The 11 crystals with the rock-salt structure that contain phosphorus are searched for a volume per atom of 21.158 Å³, within 0.400 Å³, by calculating one candidate at a time with PET-MAD-S 1.6 in UPET 0.3.1. The candidates, with their known mean atomic mass:

| candidate | mean atomic mass (u) |
|---|---|
| YP | 60 |
| MoP | 63 |
| VP | 41 |
| NbP | 62 |
| BP | 21 |
| InP | 73 |
| LaP | 85 |
| TiP | 39 |
| AlP | 29 |
| ScP | 38 |
| GaP | 50 |

For crystals with the rock-salt structure that contain phosphorus, earlier results link a higher mean atomic mass mostly to a larger volume per atom. The search uses this to choose candidates.

1. AlP comes first and gives 16.168 Å³.
2. Too low, hence a higher mean atomic mass. GaP, at 50 u, gives 16.690 Å³.
3. Too low. Next is InP, whose mean atomic mass is higher at 73 u, giving 20.703 Å³.
4. Since the value is too low, the search moves to a higher mean atomic mass: LaP (85 u), giving 27.353 Å³.

Search ended without a match after four runs. From the results and the search rule, the wanted crystal should have a mean atomic mass between 73 u and 85 u, but no untried candidate falls in that range. Closest result: InP, at 20.703 Å³.